Progress report: strain along [11-20] under uniaxial stress and the transverse strain of Ru (hcp)

For Ru (hcp), I want to know at which strain along [11-20] under uniaxial stress the transverse strain equals −0.17 % to within 0.03 %. I run VASP 6.6.1 with LAK at a series of settings to find out. Runs are possible only at -1.5, -0.75, +0.75 and +1.5 %, so the answer has to come from these settings.

At −1.5 % I get 0.35 %.

The value so far was too high. Since a crystal that is stretched in one direction usually shrinks across it, I moved to +0.75 %, on the side this points to, and obtained −0.17 %.

This meets the target within the tolerance, so I concluded the search after two runs.